Goal: among 10 crystals of three elements, one with a mean nearest-neighbour distance of 2.20 Å, within 0.03 Å. I run rev-vdW-DF2 in CP2K on the candidates one after the other.

The mean atomic mass is already known for every candidate and is listed below.

```
candidate          mean atomic mass (u)
WMoS6 (P4cc)                         59
Zn3SnSe4 (P4/mmm)                    79
Li2CO3 (C2/c)                        12
WMo3S8 (P6_3/mmc)                    61
TiNbMo2 (Imm2)                       83
ZrTi2N3 (Immm)                       38
GeBi2Te4 (R3m)                      143
MoSeS (R3m)                          69
GeSn3O8 (Cmmm)                       46
Ga3AlAs4 (I-42m)                     67
```

Among crystals of three elements, a higher mean atomic mass has mostly gone with a larger mean nearest-neighbour distance in earlier results, so I let that guide the choice.

I started with Zn3SnSe4 and got 2.66 Å. Above target. Next candidate: GeSn3O8, mean atomic mass 46 u, which is lower. It gives 2.00 Å. The last two results point, along a straight line, to a mean atomic mass near 56 u. I ran WMoS6, whose mean atomic mass is 59 u, and got 2.21 Å. Good enough: this crystal meets the target, and it took three runs.